Among 13 films that contain cadmium, we looked for a crystal with a band gap of 1.47 eV, within 0.08 eV. Each candidate was calculated separately with PBE in VASP.

Earlier calculations had given the mean nearest-neighbour distance for every candidate. The values were as follows.

| candidate | crystal structure | film | mean nearest-neighbour distance (Å) |
|---|---|---|---|
| MgZnCdTe3(11-20) | P3m1 | 6.8 Å | 2.72 |
| Mg2ZnCdO4(110) | P4mm | 4.4 Å | 2.10 |
| CdSe(001) | rock salt | 11.5 Å | 2.79 |
| ZnCdTeSe(11-20) | R3m | 4.4 Å | 2.51 |
| Mg3Cd(0001) | – | 10 Å, Cd at the surface | 3.14 |
| Cd3TeSe2(11-20) | P3m1 | 9.0 Å | 2.67 |
| CdNiSb4(001) | P2_1/c | 13.3 Å | 2.67 |
| Mg4CdPb(110) | – | 10 Å, Cd at the surface | 2.94 |
| MnCdTe2(11-20) | R3m | 9.2 Å | 2.73 |
| ZnCdTe2(11-20) | P3m1 | 9.0 Å | 2.68 |
| MgCdSe2(11-20) | P3m1 | 4.3 Å | 2.55 |
| ZnCdSeS(11-20) | P3m1 | 6.1 Å | 2.41 |
| CdS(110) | zinc blende | 12.6 Å | 2.52 |

Previous results for films that contain cadmium pointed to a smaller band gap in those with a larger mean nearest-neighbour distance, and this served as the guide for the search.

The calculation for the first candidate, Mg3Cd(0001), gave 0.00 eV.

Since the value was too low, the next candidate had a smaller mean nearest-neighbour distance. This was MnCdTe2(11-20), with a mean nearest-neighbour distance of 2.73 Å, and it gave 0.47 eV.

Because the last result was too low, ZnCdSeS(11-20), with a smaller mean nearest-neighbour distance of 2.41 Å, was calculated next and gave 1.99 eV.

A linear estimate based on the last two results gave a mean nearest-neighbour distance of about 2.52 Å. CdS(110), with 2.52 Å, came nearest of the candidates left and gave 1.48 eV.

With this result close enough to 1.47 eV, the search among the crystals was complete.